A wanted mean nearest-neighbour distance for LiAlO2 (R-3m): finding the right biaxial strain in the (11-20) plane

Here it is shown how the biaxial strain in the (11-20) plane can be found at which the mean nearest-neighbour distance of LiAlO2 (R-3m) equals 1.9668 Å to within 0.0010 Å. Each run is a calculation with PBEsol in Quantum ESPRESSO. For this question, the settings at which runs can be carried out are -0.8, 0, +0.8 and +1.6 %, and no others.

At 0 %, the first run gives 1.9633 Å.
A value that is too low has been obtained. As stretching a crystal usually moves its atoms apart, the next run is made at +0.8 %. This run yields 1.9670 Å.
This is within the tolerance, so the search is complete.